## Finding the biaxial strain in the (0001) plane that gives InCu2Ag3 (P-6m2) the wanted volume per atom

At which biaxial strain in the (0001) plane does InCu2Ag3 (P-6m2) have a volume per atom of 17.4 Å³? We accept a deviation of 0.1 Å³. The calculations use PW91 in SIESTA 5.4.2. Only the settings -1.5, 0, +1.5 and +3 % can be used for the runs.

At 0 %, the first run gives 16.8 Å³. With +3 % we get 17.4 Å³. We chose this setting because the last value was too low and stretching a crystal usually gives it more volume. This lies within the tolerance. The search took two runs.